# Finding a wanted mean nearest-neighbour distance among crystals that contain oxygen

In this section I look among 14 crystals that contain oxygen for one whose mean nearest-neighbour distance is 2.0690 Å, to within 0.0200 Å. Each candidate was calculated in turn with MACE-MPA-0+D3(BJ), using MACE. For each candidate the mean atomic mass is already known. It is listed in the following table.

```
candidate     structure  mean atomic mass (u)
SiO2               Ima2                  20.0
ScZn2Ga3O8         R-3m                  36.6
AlGaCu2O4          R-3m                  36.0
BaSrZr2O6           R3m                  50.3
BaNaZrBiO6       P4/nmm                  55.7
Mg3ZnSiGeO8        P3m1                  26.2
Zn3CdO4            Amm2                  46.6
Mg4Zn3O7           R-3m                  29.0
SnO2           I4_1/amd                  50.2
Na2ZnSnO4           P-1                  36.8
ScInCu2O4         P-31m                  43.9
RbAgO            I4/mmm                  69.8
BaZr2TiPb2O9       P3m1                  61.7
CaZrAl2O6        P4/mmm                  28.1
```

Earlier results for crystals that contain oxygen show that those with a higher mean atomic mass mostly have a larger mean nearest-neighbour distance. I use this to guide the choice of the next candidate.

1. A first calculation, for AlGaCu2O4, gives 1.8869 Å.
2. As the value is too low, I went on to SnO2, whose mean atomic mass of 50.2 u is higher. The calculation gives 2.0642 Å.

That matches the target of 2.0690 Å, and the search among the crystals is complete.